**Strain along [001] under uniaxial stress and the mean nearest-neighbour distance of Al3InAs4 (Cm)**

The task is to find the strain along [001] under uniaxial stress at which Al3InAs4 (Cm) has a mean nearest-neighbour distance of 2.4756 Å, within 0.0007 Å. The runs use PBEsol in VASP. Runs can be made only at -2, -1, 0, +1 and +2 %. Settings in between cannot be run.

First run: 0 %, giving 2.4720 Å. Because stretching a crystal usually moves its atoms apart and the current value is too low, the next setting to try is +2 %. This yields 2.4787 Å. By a linear estimate the target lies near +1.1 %. The nearest setting available is +1 %. Result: 2.4754 Å. That meets the tolerance, and the search stops after three runs.